I looked for a crystal with a minimum direct gap of 1.264 eV, within 0.070 eV, among 9 crystals that contain caesium, working through them one at a time with WC in FLEUR MaX-R8.1. For the structures, I took the ones previously relaxed with LDA. For every candidate the mean atomic mass was already available, as the table below shows.

\begin{tabular}{lrr}
\hline
candidate & structure & mean atomic mass (u) \\
\hline
CsPbBr2F & P4/mmm & 103.78 \\
CsPbBr2Cl & P4/mmm & 107.07 \\
CsKO & half-Heusler & 62.67 \\
CsBa2PBr2 & P-6m2 & 99.73 \\
CsBa2PI2 & P-6m2 & 115.39 \\
Cs4BrCl3 & Pmmm & 89.74 \\
Cs2ZnS2 & Ibam & 79.06 \\
CsPbIBr2 & P4/mmm & 125.36 \\
CsTlF3 & Fm-3m & 78.86 \\
\hline
\end{tabular}

The choice was guided by earlier results for crystals that contain caesium, where those with a higher mean atomic mass mostly have a smaller minimum direct gap. The first candidate was CsTlF3, with a minimum direct gap of 2.259 eV. That is too high, so next I took a crystal with a higher mean atomic mass: CsBa2PBr2, whose mean atomic mass is 99.73 u. It gave 1.368 eV. On a straight line through the previous two points the target falls at a mean atomic mass of about 102.17 u. Taking the nearest candidate left, CsPbBr2F (103.78 u), gave 1.521 eV. CsPbBr2F did not behave as the rule of thumb suggested and moved the result away from the target. Evidently the mean atomic mass is not the whole story, and I kept going. Being too high, the result pointed to a crystal with a higher mean atomic mass. That was CsPbBr2Cl, at 107.07 u, with a result of 1.240 eV. That matches 1.264 eV, so this crystal is the one the search was after.